We ask at which biaxial strain in the (0001) plane the band gap of ZrSiC2 (P6_3mc) reaches 0.841 eV within 0.010 eV, and answer this with PBEsol calculations in GPAW 26.7.0. We compute this quantity only at -2.4, -1.2, 0, +1.2 and +2.4 %.

The first run, at 0 %, gives 0.780 eV. The value falls short of the target. Since one run does not reveal the direction, we calculate a second point at −2.4 % and obtain 0.684 eV. A linear estimate from the last two runs puts the target near +1.5 %, so we run at +1.2 %, the closest available setting, and obtain 0.840 eV. This result lies within the tolerance, and the search ends.